For AlFeCu3Pd3 (P-4m2), we searched for the biaxial strain in the (001) plane at which the mean nearest-neighbour distance equals 2.644 Å to within 0.001 Å, using EAM as implemented in LAMMPS. The setting can take only the values 0, +0.8, +1.6 and +2.4 %, and no other values were available for the calculations.

The first run, at +0.8 %, gives 2.655 Å.

This lies above the target. To learn in which direction the value changes, a second run was made at 0 %, giving 2.660 Å.

A straight line through the last two runs reaches the target at about +2.56 %. The nearest available setting is +2.4 %, which gives 2.644 Å.

That result lies within the tolerance, so the search stops after three runs.